Our task is to find the biaxial strain in the (001) plane for which the density of LiLaSb2 (P4/nmm) comes to 6.334 g/cm³, allowing a deviation of 0.005 g/cm³. The calculations are done with PBEsol in VASP. Runs were not possible at arbitrary settings. We could use -2.25, -1.5, -0.75 and 0 % and no others.

The first run, at 0 %, gives 6.314 g/cm³. The result so far is too low. Since stretching a crystal usually lowers its density, the next setting should lie on the side that corrects this, so we ran −1.5 %, which gave 6.373 g/cm³. From a linear estimate based on the last two runs, about −0.51 % should reach the target. The closest setting available is −0.75 %, giving 6.337 g/cm³. That is close enough to the target of 6.334 g/cm³, and no further runs were needed. In total the search took three runs.